### Finding the biaxial strain in the (100) plane that gives Sr2RuO4 (I4/mmm) its wanted mean nearest-neighbour distance

Calculations with PBE in the unnamed plane-wave code tell us at which biaxial strain in the (100) plane the mean nearest-neighbour distance of Sr2RuO4 (I4/mmm) equals 2.138 Å within 0.002 Å. Only the settings 0, +1, +2 and +3 % are available for a run, and the search stays within them.

The search begins at 0 %, which gives 2.128 Å. At this point the value is too low. The next run uses +1 %, because stretching a crystal usually moves its atoms apart, and it gives 2.139 Å. This meets the target of 2.138 Å within the tolerance, after two runs in total.